## Search over thickness of a film with (001) faces for a target minimum direct gap in TiO2 (I4_1/amd)

For TiO2 (I4_1/amd), we vary the thickness of a film with (001) faces until the minimum direct gap matches 1.760 eV within 0.006 eV. All runs use PBE in VASP. The available settings are limited to 4.9, 9.7, 14.6 and 19.4 Å.

The search begins at 4.9 Å, which gives 2.136 eV. Because the first run already sits at the end of the available range and its result is too high, the search continues on the one remaining side with 9.7 Å, which yields 1.797 eV. The direction is right but the step too small, so the next run uses 14.6 Å and gives 1.762 eV. This value is within the tolerance, which ends the search.